We search 10 crystals of four elements for a bulk modulus of 72 GPa, with a tolerance of 2 GPa. Candidates are calculated one by one using PET-MAD-S 1.6 in UPET 0.3.1.

The table below lists the mean nearest-neighbour distance of each candidate from earlier calculations.

| candidate | mean nearest-neighbour distance (Å) |
|---|---|
| Ga5AsP3N (Cm) | 2.21 |
| Al2In4Sb3As3 (Cm) | 2.61 |
| Al3GaSb3As (R3m) | 2.57 |
| CsRbSnI6 (F-43m) | 3.16 |
| Al3Ga3As2N4 (P3m1) | 1.99 |
| AlIn4Sb2P3 (R3m) | 2.58 |
| YSc2InP4 (I4/mmm) | 2.73 |
| KHfPBr2 (P-6m2) | 2.73 |
| MgZnCd4S6 (P3m1) | 2.47 |
| Al2InBAs4 (R3m) | 2.34 |

Earlier results for crystals of four elements show that those with a larger mean nearest-neighbour distance mostly have a lower bulk modulus. This guides the choice of the next candidate.

Starting with Ga5AsP3N, we get 87 GPa. This is too high, so the next candidate has a larger mean nearest-neighbour distance: Al2InBAs4, with 2.34 Å. It gives 71 GPa. With this result the target of 72 GPa is met, and the search among the crystals is complete.